The search covers 14 crystals that contain tin. Target: a band gap of 0.48 eV, tolerance 0.10 eV. Each candidate is calculated separately with WC in SIESTA. Before these calculations, all structures had been relaxed with PBE. Each candidate's mean atomic mass is available in advance, as listed:

```
candidate                  mean atomic mass (u)
Si2SnO6 (C2/c)                               30
Ge2SnTe2S (Cm)                               92
GeSn3C2 (P3m1)                               75
Sn2Pb2Te3Se (P4/mmm)                        139
SnSeO5 (Pnma)                                40
HfTiNi2Sn2 (Pmn2_1)                          97
WSn2 (P6_422)                               140
CoAgSn2 (Pmn2_1)                            101
Ca2ZrSnO6 (Pmm2)                             39
CaSnO3 (cubic perovskite)                    41
SiSn (R3m)                                   73
Si2SnO6 (C2)                                 30
Si2Sn (Imm2)                                 58
MgSnN2 (P-6m2)                               43
```

The choice of candidate follows a trend seen in earlier results for crystals that contain tin. There, a higher mean atomic mass mostly comes with a smaller band gap.

The first candidate is Si2SnO6 (C2), with a band gap of 3.15 eV.

Since the value exceeds the target, Sn2Pb2Te3Se is chosen next for its higher mean atomic mass of 139 u. Result: 0.00 eV.

The result is below the target, so the next candidate has a lower mean atomic mass: CoAgSn2, at 101 u. It gives 0.00 eV.

To raise the value, a crystal with a lower mean atomic mass is taken: Ge2SnTe2S, at 92 u. Its result is 0.60 eV.

A straight line through the last two results places the target at a mean atomic mass of about 94 u. Of the remaining candidates, HfTiNi2Sn2 is nearest, at 97 u, and gives 0.44 eV.

The target of 0.48 eV is met by this crystal, and the search stops here.